The target is a minimum direct gap of 0.589 eV, with a tolerance of 0.100 eV. There are 12 films that contain silicon to choose from. We calculate them one at a time, with PBEsol in VASP. We already know the mean nearest-neighbour distance for every candidate from earlier calculations. Here they are.

```
candidate	crystal structure	film	mean nearest-neighbour distance (Å)
TiSiC2(10-10)	P6_3mc	14.0 Å	1.9004
ZnSiO3(100)	C2/m	11.8 Å	1.8124
CaLi4MgSi2(11-20)	R3m	9.0 Å	2.6367
Mg2Si2SO5(100)	–	12 Å, S at the surface	1.7530
GaSiO3(10-10)	P-31m	8.1 Å	1.7388
In2SiSnO7(010)	Cm	13.3 Å	1.8393
Al2Si2O7(001)	–	9 Å, Al at the surface	1.6426
CdSiTeC(11-20)	R3m	3.9 Å	2.0393
Mg4SiGe(11-20)	R-3m	4.5 Å	2.6829
HfSiC2(11-20)	R3m	11.5 Å	1.9322
Si3GeC2(100)	Imm2	8.0 Å	1.9491
Si2SeO3(0001)	–	7 Å, Se at the surface	1.6963
```

For films that contain silicon, a larger mean nearest-neighbour distance mostly goes with a smaller minimum direct gap. Earlier results show this. It helps us pick the next candidate.

1. We start with Si2SeO3(0001). The calculation gives 2.339 eV.
2. The result is above what we want. We turn to Si3GeC2(100), which has a larger mean nearest-neighbour distance of 1.9491 Å. Its calculation gives 0.334 eV.
3. By a straight line through the last two points, the target lies near 1.9169 Å in mean nearest-neighbour distance. HfSiC2(11-20) (1.9322 Å) is nearest and gives 0.668 eV.

Here we have found the crystal we were looking for. No more candidates need checking.